At which biaxial strain in the (10-10) plane does the volume per atom of Si (P6_3/mmc) reach 20.605 Å³, within 0.030 Å³? This is determined by calculations with SCC-DFTB in DFTB+ 25.1. No settings other than -1, -0.5, 0, +0.5 and +1 % were considered in the calculations.

At 0 %, the first run yields 20.368 Å³.
The next run used +1 %, which gave 20.662 Å³. This setting was chosen on the side indicated by physics, since stretching a crystal usually gives it more volume and the preceding value was too low.
The results at 0 % and +1 % bracket the target. A run at +0.5 %, in between, gives 20.515 Å³.
Although 20.605 Å³ is bracketed by the results for +0.5 % and +1 %, which are neighbouring settings, neither result is close enough to it. No finer setting is available. The best result is 20.662 Å³, for +1 %, and linear interpolation puts the target at about +0.81 %.